We determine at what biaxial strain in the (001) plane the strain normal to the plane of CaGa4O7 (C2/c) comes to 0.9 % within a tolerance of 0.2 %. The calculations are carried out with PBE in the unnamed plane-wave code. Within the present set of calculations, the setting can take only the values -2, -1, +1 and +2 %, and values in between are not accessible.

A first calculation at -2 % gives a value of 1.5 %. As the current result is too high and a crystal that is stretched in a plane usually gets thinner across it, the search continues on the side this indicates, with -1 %. That run gives 0.8 %. This lies within the tolerance around the target of 0.9 %, so the search ends here after two runs. An interpolation between the calculated points indicates that the value would equal 0.9 % at roughly -1.14 %.